**Search for a given band gap among crystals that contain arsenic**

For 11 crystals that contain arsenic, the band gap is calculated successively with PBEsol in GPAW 26.7.0 until one is found with a value of 0.360 eV, within 0.050 eV. The calculations rest on crystal structures obtained beforehand by relaxation with LDA. Each candidate's mean atomic mass has been determined previously and is shown below.

<table>
<tr><th>candidate</th><th>structure</th><th>mean atomic mass (u)</th></tr>
<tr><td>Al3Ga3As5P</td><td>P3m1</td><td>58.0</td></tr>
<tr><td>PdAs2</td><td>C2/c</td><td>85.4</td></tr>
<tr><td>GaInAs2</td><td>P3m1</td><td>83.6</td></tr>
<tr><td>ScAl2InAs4</td><td>P3m1</td><td>64.2</td></tr>
<tr><td>Ga4AsP3</td><td>Pmm2</td><td>55.8</td></tr>
<tr><td>Al3In3As5P</td><td>P3m1</td><td>69.2</td></tr>
<tr><td>InPt2As</td><td>Pmn2_1</td><td>145.0</td></tr>
<tr><td>AlGa6InAs8</td><td>I-42m</td><td>72.5</td></tr>
<tr><td>WAs2O7</td><td>P2_1/c</td><td>44.6</td></tr>
<tr><td>InPd2As</td><td>Pmn2_1</td><td>100.6</td></tr>
<tr><td>AlIn2As2P</td><td>Cm</td><td>72.9</td></tr>
</table>

For crystals that contain arsenic, the band gap has been found in most cases to decrease as the mean atomic mass increases, which informs the selection of the next candidate. Starting with Al3Ga3As5P, the calculated band gap amounts to 1.185 eV. As the result is too high, PdAs2 is chosen next, its mean atomic mass of 85.4 u being higher. It produces 0.349 eV. The value lies within the tolerance of the target, and the crystal sought has been identified after two runs.